### A chosen volume per atom for Si (diamond), reached by varying the biaxial strain in the (001) plane

The aim is to find the biaxial strain in the (001) plane at which Si (diamond) has a volume per atom of 20.46 Å³, to within 0.02 Å³. The runs use SCC-DFTB in DFTB+. Keep in mind that runs are restricted to -1, -0.5, 0, +0.5 and +1 %.

We start at 0 % and get 20.34 Å³. We are too low at the moment. Since stretching a crystal usually gives it more volume, +1 % is the sensible next step. It comes out at 20.57 Å³.

The linear estimate from the last two runs is about +0.52 %. The closest available setting is +0.5 %, and it gives 20.46 Å³. That meets the target. At +0.5 %, the value is 20.46 Å³, and the search took three runs.